Picking a crystal with a set minimum direct gap from crystals of four elements

The question is which of 12 crystals of four elements has a minimum direct gap of 4.8 eV, within 0.2 eV. To answer it, the minimum direct gap is calculated with PBE0 in VASP 6.6.1, one candidate after the other. All geometries had been relaxed with PBEsol prior to the calculations reported here.

Each candidate is listed here with its mean atomic mass, which needs no new calculation.

| candidate | structure | mean atomic mass (u) |
|---|---|---|
| CsTiTlF6 | P3m1 | 55.46 |
| CsGeI2F | P4/mmm | 95.67 |
| ScZnGaO4 | R3m | 34.87 |
| Cu6MoSnS8 | Pm | 53.28 |
| SnPbBi2O6 | Pmm2 | 83.99 |
| In6SbAsP4 | Cm | 84.12 |
| AlInBN3 | P3m1 | 32.44 |
| YSc2InN4 | C2/m | 43.71 |
| ZnHgSeS | P3m1 | 94.25 |
| NaSeCN | R3m | 31.99 |
| Sr2TaInO6 | Fm-3m | 56.70 |
| KLaTi2O6 | I-42m | 36.97 |

For crystals of four elements, earlier results suggest that the mean atomic mass and the minimum direct gap tend to move in opposite directions. Candidates with a higher mean atomic mass are therefore expected to have a smaller minimum direct gap. First in line is ZnHgSeS, with a calculated value of 1.4 eV. Too low. A lower mean atomic mass should help, so Cu6MoSnS8 (53.28 u) comes next and yields 1.8 eV. Since the value is too low, we turn to NaSeCN, with a lower mean atomic mass of 31.99 u. The result is 5.2 eV. Next comes ScZnGaO4, whose mean atomic mass of 34.87 u is closest to the linear estimate of 34.49 u. Its result is 4.9 eV. That matches the target of 4.8 eV, so this is the crystal that was sought.